The task is to find the pressure at which MnCd2Rh (Heusler) has a volume per atom of 16.86 Å³, to within 0.04 Å³. The volume per atom is calculated with PBE in Quantum ESPRESSO 7.5. Runs are possible at 0, 1.5, 3, 4.5 and 6 GPa and at no other setting.

Starting at 0 GPa, we obtain 17.12 Å³. The value so far is too high. Since pressure lowers the volume per atom, the next setting to try is 3 GPa, which gives 16.66 Å³.

The linear estimate from the last two runs is about 1.7 GPa. The closest setting we can use is 1.5 GPa, and there the result is 16.88 Å³. That result is close enough to 16.86 Å³, and the search stops after three runs.